### Which of the crystals that contain silicon has the wanted band gap?

The goal is a band gap of 0.412 eV, within 0.100 eV. There are 12 crystals that contain silicon to choose from, and each is calculated with WC in GPAW only when needed. Before these calculations, the structures had been relaxed with another method, PBEsol. For every candidate, the mean atomic mass is already available:

| candidate | structure | mean atomic mass (u) |
|---|---|---|
| HfSi5Ge3C3 | Pm | 48 |
| Si2GeSnO8 | P1 | 31 |
| Co4SiGe | P-6m2 | 56 |
| SiGe3O8 | C2/m | 31 |
| Ti2Si3SnO12 | P1 | 27 |
| Si9GeSn2 | Cm | 47 |
| SiC | zinc blende | 20 |
| Li4Ti2SiGeO10 | P-4m2 | 21 |
| Si2SnN4 | P2_1/m | 33 |
| SiO2 | C222_1 | 20 |
| Si3GeO8 | C2/m | 24 |
| HfTi3Si4 | Pm | 54 |

For crystals that contain silicon, the mean atomic mass and the band gap mostly move in opposite directions in earlier results, with a higher mean atomic mass going with a smaller band gap. The choice below follows this.

First, Li4Ti2SiGeO10 is calculated, giving 3.469 eV. With the value above the target, Si9GeSn2 is chosen for its higher mean atomic mass of 47 u. It yields 0.200 eV. With the value below the target, Si2SnN4 is chosen for its lower mean atomic mass of 33 u. It yields 2.192 eV. The search ends here with no crystal found. The results and the guiding rule indicate that reaching the target of 0.412 eV would need a mean atomic mass between 33 u and 47 u. None of the remaining candidates has a mean atomic mass in that interval. Closest was Si9GeSn2, at 0.200 eV.